Goal: a formation energy of -0.2335 eV/atom for Si5GeN8 (Pm), within 0.0600 eV/atom, by adjusting the share of Si replaced by Sn. All runs use PBEsol in VASP 6.6.1. The available settings are 0, 20, 60, 80 and 100 %. I cannot run the calculation at any other value.

The first run, at 80 %, gives -0.0601 eV/atom. Too high so far. I need a second point to see the direction, and the run at 60 % gives -0.2745 eV/atom. The value is within the tolerance, which completes the search in two runs.